We are looking among 12 crystals of space group R3m for one with a minimum direct gap of 1.91 eV, give or take 0.05 eV. Candidates are calculated one by one with PBEsol+D3(BJ) in Quantum ESPRESSO 7.5. The crystal structures had been relaxed beforehand with PBEsol.

Here is the known mean atomic mass for every candidate.

| candidate | mean atomic mass (u) |
|---|---|
| Zn7Se3S4 | 58.77 |
| Al7SbAs5P | 51.16 |
| Mg2TeSe | 63.80 |
| Zn2TeSe | 84.33 |
| AlB4As4N | 38.39 |
| GaAl3As4 | 56.29 |
| AlB4P4N | 20.81 |
| AlBN2 | 16.45 |
| InGaZnO4 | 44.85 |
| RbGeI3 | 107.76 |
| Ca2Zn3O5 | 35.63 |
| Mg2Zn3O5 | 32.47 |

Earlier results for crystals of space group R3m show that a higher mean atomic mass mostly goes with a smaller minimum direct gap. We use that to guide the choice.

For the first candidate, Zn2TeSe, the minimum direct gap is 0.51 eV.

We fell short, so the next pick has a lower mean atomic mass. That is InGaZnO4, with 44.85 u, giving 1.18 eV.

That is too low, so we move to a crystal with a lower mean atomic mass: AlB4P4N, at 20.81 u. It gives 1.88 eV.

This is the crystal we were looking for, so the search stops after three runs.